Here we search 10 crystals that contain silicon for a minimum direct gap of 5.814 eV, allowing 0.200 eV either way. Every calculation is a PBE run in VASP, made for one candidate before moving on. It should be borne in mind that the atomic positions and cell shapes come from a prior relaxation with r2SCAN.

We start from the following table, which gives the known mean atomic mass of each candidate.

| candidate | structure | mean atomic mass (u) |
|---|---|---|
| SiSn | wurtzite | 73.40 |
| SiO2 | P6_422 | 20.03 |
| SiGeO4 | P2_1/c | 27.45 |
| SiCO4 | P2_1 | 17.35 |
| Si3GeO8 | P312 | 23.74 |
| SiO2 | C222_1 | 20.03 |
| SiC | wurtzite | 20.05 |
| Si3Ge2Sn | P3m1 | 58.04 |
| Si3GeSeN4O | P1 | 30.79 |
| Si3GeO8 | C2 | 23.74 |

Earlier results for crystals that contain silicon show that those with a higher mean atomic mass mostly have a smaller minimum direct gap. We use this to guide the choice. For the first candidate, SiCO4, we obtain a minimum direct gap of 6.705 eV. The result is above the target. The next candidate should have a higher mean atomic mass, and Si3GeO8 (P312), at 23.74 u, gives 4.787 eV. A straight line through the last two results puts the target at a mean atomic mass of about 20.32 u. Of the candidates left, SiC (20.05 u) comes nearest, and it gives 3.974 eV. The result for SiC moved away from the target, against the rule of thumb, so the mean atomic mass is not all that counts. The search goes on. Since the value is too low, we choose SiO2 (P6_422), with a lower mean atomic mass of 20.03 u, and obtain 5.906 eV. This crystal is therefore the one we wanted, found after four runs.